At what biaxial strain in the (10-10) plane does the volume per atom of Ni (hcp) reach 10.29 Å³, within 0.02 Å³? Calculations with r2SCAN in VASP answer this. Calculations can be run at -3, -2, -1 and 0 % and at no other settings.

The first calculation is done at 0 %. It gives 10.56 Å³. The last result was too high. The choice of the next setting follows from the fact that stretching a crystal usually gives it more volume. That setting is -1 %. It yields 10.43 Å³. A straight line through the last two runs reaches the target at about -2.1 %. The nearest available setting is -2 %. It gives 10.30 Å³. This is within the tolerance of the target. The search ends.